This search concerns AlGaIn2Sb4 (P-4m2). We want its volume per atom to come to 32.04 Å³, within 0.02 Å³, by choosing the strain along [001] under uniaxial stress. Each setting is calculated with PBE+D3(BJ) in GPAW. The calculations can be done only at 0, +1, +2 and +3 %.

At +1 %, the first run gives 31.78 Å³. The result so far is too low. We know that stretching a crystal usually gives it more volume. So the next run uses +2 %. It gives 31.89 Å³. The last two runs give a linear estimate of about +3.4 %. The nearest available setting is +3 %. There we get 32.04 Å³. The result agrees with 32.04 Å³ within the tolerance. The search ends after three runs.

All runs just described are gathered in the table below. Read it from top to bottom to follow the order of the work.

```
strain (%)  volume per atom (Å³)
1                          31.78
2                          31.89
3                          32.04
```